Which strain along [0001] under uniaxial stress gives NbAl5 (P6_322) a minimum optical phonon frequency of 122.02 cm⁻¹, within 1.00 cm⁻¹? Runs with PBE in the unnamed plane-wave code settle it. Calculations can be done at -1.6, -0.8, 0, +0.8 and +1.6 % and at no other setting.

The first run, at −0.8 %, gives 124.33 cm⁻¹. The result is too high, and a single run cannot tell which way to move. At 0 % it is 119.25 cm⁻¹. The search ends without a match. The target of 122.02 cm⁻¹ falls between the results for −0.8 % and 0 %, which are adjacent settings, and both miss the tolerance. −0.8 % comes closest at 124.33 cm⁻¹. Linear interpolation puts the target near −0.44 %.